Here the task is to find which share of Au replaced by Pd gives Au (fcc) a longitudinal speed of sound of 3.38 km/s, within 0.05 km/s, and EAM calculations in LAMMPS do the work. Keep in mind, though, that runs are possible at 0, 12.5, 62.5, 75 and 100 % and nowhere in between.

The first run is at 100 %, and it comes out at 4.66 km/s. The first run lay at the limit of the available settings, and its value is too high. Of the settings left, 75 % is taken next. The result is 4.11 km/s. A straight line through the last two runs reaches the target at about 42 %. The nearest setting we can use is 62.5 %, and it gives 3.93 km/s. Drawing a straight line through the last two points puts the target near 24 %, so we go to 12.5 %, the closest available setting, and get 3.38 km/s. That result is within the tolerance, and the search ends.